**Screening single layers for a target electron affinity**

Which of 13 single layers has an electron affinity of 3.95 eV, within 0.09 eV? We calculated the electron affinity with PBEsol in VASP 6.6.1, one candidate at a time. The following table gives the band gap of the candidates, taken from earlier calculations.

| candidate | band gap (eV) |
|---|---|
| GeSnPb6I16 | 2.03 |
| BAs | 0.74 |
| Zr4TeSeS6 | 0.25 |
| Zr2Hf2Se5S3 | 0.51 |
| GeCl2 | 2.54 |
| Bi4Sb2Te4S5 | 0.53 |
| CdGeBr2Cl4 | 2.23 |
| In4Br3Cl | 2.08 |
| Zr2Sn2SeS7 | 0.24 |
| HfO2 | 4.93 |
| CuTe2I | 0.95 |
| MgCdBr4 | 3.43 |
| Zr2TiSe3S3 | 0.19 |

Among single layers, a larger band gap has mostly been found together with a smaller electron affinity in earlier results, and the selection of candidates was guided accordingly.

The calculation for CuTe2I, taken first, gives 4.16 eV. As the result exceeds the target, we turned to a crystal with a larger band gap, namely In4Br3Cl (2.08 eV), which yields 2.66 eV. With the value below the target, the search moved to GeSnPb6I16, a crystal with a smaller band gap (2.03 eV), which gives 3.89 eV. This crystal thus satisfies the target of 3.95 eV within the tolerance and is the one sought.